# Locating a crystal with a set electronic permittivity among crystals that contain lithium

Objective: an electronic permittivity of 4.03 ± 0.10 among 10 crystals that contain lithium. Method: PBEsol in the unnamed code, one candidate per run.

The candidates and their band gaps, as obtained in earlier calculations, are listed here.

| candidate | structure | band gap (eV) |
|---|---|---|
| NaLi2F3 | Immm | 7.470 |
| LiAl2AgS4 | I-4 | 2.677 |
| Na3LiH4 | Pm-3m | 3.391 |
| LiPTeO6 | Imma | 1.846 |
| LiH2N | I-4 | 3.263 |
| LiCuHBr | P3m1 | 0.904 |
| KNaLi6Pb2O8 | P1 | 1.566 |
| NaLi3I4 | Pm-3m | 4.037 |
| Li2BeSnS4 | I-4 | 2.487 |
| LiAlCd2Se4 | I-42m | 1.628 |

Guiding rule, from earlier results for crystals that contain lithium: the band gap and the electronic permittivity mostly move in opposite directions, so a larger band gap points to a lower electronic permittivity.

The first candidate is LiAl2AgS4. Its electronic permittivity comes out as 5.25.

Since the result is above target, NaLi3I4 is chosen for its larger band gap of 4.037 eV. It gives 4.05.

That matches the target of 4.03, so this crystal is the one sought. The search is complete after two runs.